We had 12 crystals of 5 elements and wanted one with a band gap of 4.58 eV, give or take 0.10 eV. Each candidate took its own HSEsol calculation in VASP 6.6.1, one after the other. We did not relax the structures in these runs. That had been done beforehand with PBE. What we knew going in was the mean atomic mass of each candidate, shown below.

| candidate | structure | mean atomic mass (u) |
|---|---|---|
| TiSi2GeN4O2 | P1 | 26.5 |
| Cs2SnPbI3Cl3 | Pmmm | 107.9 |
| CsRbNa4B2O6 | Pmm2 | 30.6 |
| BaSrZrTiO6 | Pmmm | 46.0 |
| SrHfTiPbO6 | I-4 | 61.7 |
| HfSiGeSnO8 | Imm2 | 43.8 |
| HfSi2Ge2Sn3O16 | Pmm2 | 41.3 |
| AlGa2In3As4P2 | C222 | 72.7 |
| Co4NiPdPt2O8 | C2/m | 57.4 |
| Na12CuAgAu2O8 | Amm2 | 40.4 |
| Ba2SrHfTi2O9 | P3m1 | 52.0 |
| AlGaIn4As2P4 | Cm | 69.1 |

Among crystals of 5 elements, earlier results showed a higher mean atomic mass mostly going with a smaller band gap, and that guided which candidate we picked.

We picked BaSrZrTiO6 to start with, and it came out at 3.67 eV.

Since the result was below the target, we moved to a lower mean atomic mass and took CsRbNa4B2O6 (30.6 u), which gave 4.60 eV.

That matched 4.58 eV, which made this the crystal we had been after.